### The strain along [0001] under uniaxial stress needed for a chosen volume per atom in CoNiSi4 (R-3m)

Target: a volume per atom of 12.71 Å³ for CoNiSi4 (R-3m), with a tolerance of 0.01 Å³. We vary the strain along [0001] under uniaxial stress and calculate each case with PET-OMAD-S in UPET. Only -1.5, -0.75, 0, +0.75 and +1.5 % are possible settings for a run here.

At −1.5 % the result is 12.58 Å³. The value so far is too low. Since stretching a crystal usually gives it more volume, the next setting to try is −0.75 %, and it gives 12.62 Å³. A straight line through the last two runs reaches the target at about +0.94 %. The nearest available setting is +0.75 %, and it gives 12.71 Å³. That is inside the tolerance. No further runs are needed.